## Search of crystals of space group P-4m2 for a target mean nearest-neighbour distance

This memo records a search among 11 crystals of space group P-4m2 for a mean nearest-neighbour distance of 1.781 Å within 0.030 Å, calculating one candidate at a time with optPBE-vdW in VASP. For guidance, the already known mean atomic mass of the candidates is tabulated below.

```
candidate    mean atomic mass (u)
In3AgAs2Te2                 107.2
Ga3AgAs2Te2                  90.3
InCuSe2                      84.1
Ge3C                         57.5
Sc3AgAs2Te2                  81.0
B2AsN                        27.6
AgBi3As2Te2                 142.5
Y3AgAs2Te2                   97.5
CuInS2                       60.6
SiGe3                        61.5
Ge3Sn                        84.1
```

Among crystals of space group P-4m2, mean atomic mass and mean nearest-neighbour distance mostly rise together in earlier results: a higher mean atomic mass goes with a larger mean nearest-neighbour distance. The search uses this.

1. First run: Ge3C, giving 2.200 Å.
2. The last value is too high. Moving to a lower mean atomic mass, the next candidate is B2AsN, with 27.6 u. It gives 1.798 Å.

This crystal is the one sought. The search is complete.